## Screening crystals of space group R3c by band gap

The target was a band gap of 5.63 eV, within 0.08 eV, among 8 crystals of space group R3c. Calculations used HSE06@PBE in GPAW 26.7.0, one candidate at a time. The crystal structures had been relaxed with LDA before these calculations. The table below gives the known mean atomic mass of every candidate.

```
candidate,mean atomic mass (u)
AlInO3,38
LiNbO3,30
GaInO3,47
NaTaO3,50
AlGaO3,29
GaBiO3,65
Ag3SbS3,77
NaNbO3,33
```

The choice of candidates followed a trend seen in earlier results for crystals of space group R3c: where the mean atomic mass was higher, the band gap was mostly smaller.

The first candidate was Ag3SbS3, with a calculated band gap of 1.00 eV.

Too low. A lower mean atomic mass was sought, and AlGaO3, at 29 u, gave 6.00 eV.

The last two results, joined by a straight line, pointed to a mean atomic mass of about 33 u. Among the remaining crystals, NaNbO3 was closest at 33 u, giving 4.70 eV.

A straight line through the two latest results set the target near a mean atomic mass of 30 u, so LiNbO3, at 30 u, was calculated next. It gave 5.49 eV.

The search, aimed at 5.63 eV, stopped with no candidate left to try in the indicated range. The data collected and the rule guiding the search put the mean atomic mass of the wanted crystal between 29 u and 30 u. The closest value obtained was 5.49 eV, for LiNbO3.